Target: a maximum zone-centre phonon frequency without LO shift of 409.00 cm⁻¹ within 7.00 cm⁻¹, among 8 crystals of three elements. Each candidate is calculated in turn with PET-OMat-S in UPET.

Mean atomic mass, already known, for each candidate:

\begin{tabular}{lr}
\hline
candidate & mean atomic mass (u) \\
\hline
Al5PtW2 (P4/mmm) & 87.21 \\
Co3PtSi4 (R3) & 60.53 \\
Zn2NiPd (P4/mmm) & 73.97 \\
Mg2InAu (Pmm2) & 90.10 \\
Si2SnC (Fmm2) & 46.72 \\
Al3Co2Ag (P2/m) & 51.11 \\
TlSbS2 (R-3m) & 97.56 \\
TaVIr (Pnma) & 141.37 \\
\hline
\end{tabular}

In earlier results for crystals of three elements, mean atomic masses and maximum zone-centre phonon frequencies without LO shift mostly move in opposite directions: a higher mean atomic mass usually means a lower maximum zone-centre phonon frequency without LO shift. This guides the choice.

Candidate 1 is TlSbS2, with a maximum zone-centre phonon frequency without LO shift of 231.21 cm⁻¹. Below the target, so a lower mean atomic mass is tried next. Al3Co2Ag, at 51.11 u, gives 350.94 cm⁻¹. Since the result falls short, the next pick has a lower mean atomic mass: Si2SnC at 46.72 u, yielding 678.21 cm⁻¹. No match found. The wanted crystal should have a mean atomic mass from 46.72 u to 51.11 u, and none of the remaining candidates lies there. The nearest result was that of Al3Co2Ag, 350.94 cm⁻¹.